For FeCoAgPb (F-43m), the pressure is sought that gives a lattice parameter a of 6.4085 Å to within 0.0090 Å. Each setting is evaluated with CHGNet 0.3.0 in the chgnet package. Calculations are available only at 0, 3, 6 and 12 GPa, so the question can be answered only for these settings.

For the first run, at 0 GPa, the value obtained is 6.4528 Å.

Given that pressure usually shortens the lattice parameters, and that the present value is too high, the setting 3 GPa follows. Its result is 6.4048 Å.

At 3 GPa, the result of 6.4048 Å lies within the tolerance, so the search is complete after two runs.